## Na2HCl (R-3m): adjusting biaxial strain in the (0001) plane to reach a required static permittivity

At which biaxial strain in the (0001) plane does the static permittivity of Na2HCl (R-3m) reach 9.7, within 0.1? This is answered by calculations with PBEsol in VASP. For this question, the available settings are 0, +1, +2 and +3 % only.

Starting at 0 %, the calculation gives 8.9. Since the first run sat at the end of the available range and fell short of the target, the remaining candidates all lie on one side. +1 % is taken next and yields 9.3. From a linear estimate based on the last two runs, the target should be reached at roughly +2.0 %. The nearest available setting is +2 %, so the next run is made there. It gives 9.7. The target is reached within the tolerance after three runs, and the search ends here.